In this protocol the pressure is varied until the mean nearest-neighbour distance of NiAgAsCl (R3m), calculated with PBE+rVV10L in VASP, matches 2.39 Å within 0.01 Å. Only the settings 0, 5, 10 and 20 GPa are admissible in the runs, which means that the search proceeds over these values alone.

Starting at 0 GPa, we obtain 2.42 Å.

As the current result is too high and pressure usually brings the atoms closer together, the search continues on the side this indicates, with 5 GPa. That run gives 2.39 Å.

This lies within the tolerance around the target of 2.39 Å, so the search ends here after two runs.